### Matching a desired effective hole mass within a set of crystals that contain indium

This search goes through 16 crystals that contain indium to find one with an effective hole mass of 0.34 mₑ within 0.06 mₑ. The calculations use PBEsol in Quantum ESPRESSO, one crystal at a time. The following table lists the minimum direct gap of each candidate, taken from earlier calculations.

```
candidate    structure  minimum direct gap (eV)
ScInO3             R32                    3.112
AlInCu2Te4         I-4                    0.538
In3SbO6             R3                    1.695
AlGaIn2N4          I-4                    0.920
AlGaInAs3           Cm                    0.483
ZnInPS             R3m                    0.703
Al3Ga2In2P7      I-4m2                    1.464
ZnIn2Se4           I-4                    0.909
NaInS2            R-3m                    1.994
ScInN2          Pmc2_1                    2.207
Al3In2P5          Imm2                    1.159
Al2In5N7            C2                    0.525
ScAlIn2As4        P3m1                    0.506
Al2InSb3         I-4m2                    0.769
InSiCN            P3m1                    1.548
Ga6InN7            R3m                    0.703
```

Among crystals that contain indium, a larger minimum direct gap has mostly gone together with a larger effective hole mass in earlier results. The search uses this as a guide.

A first calculation, for ZnInPS, yields 0.20 mₑ. The result lies below the target. We therefore move to a larger minimum direct gap and calculate ZnIn2Se4 (0.909 eV), which yields 0.22 mₑ. From a linear estimate through the last two results, the target lies near a minimum direct gap of 2.145 eV. The closest remaining candidate is ScInN2, at 2.207 eV, which gives 1.58 mₑ. Following a straight line through the last two results, the target should lie near a minimum direct gap of 1.024 eV. The closest remaining candidate, AlGaIn2N4 at 0.920 eV, gives 0.32 mₑ. This is within the tolerance: AlGaIn2N4 has a value of 0.32 mₑ.